Finding the strain along [11-20] under uniaxial stress that gives Hg6TeSeS4 (P3m1) a target volume per atom

Which strain along [11-20] under uniaxial stress gives Hg6TeSeS4 (P3m1) a volume per atom of 26.55 Å³, to within 0.01 Å³? Runs with Stillinger-Weber in LAMMPS settle the question. Only the settings -3, -2, -1 and 0 % are available for runs.

A first calculation at 0 % gives 26.81 Å³.

The current value is too high. From physics we know that stretching a crystal usually gives it more volume, so -2 % is the sensible next choice. It yields 26.64 Å³.

A linear estimate from the last two runs points to about -3.1 %. You take the closest setting, -3 %, and get 26.56 Å³.

The value is within the tolerance, and the search ends after three runs.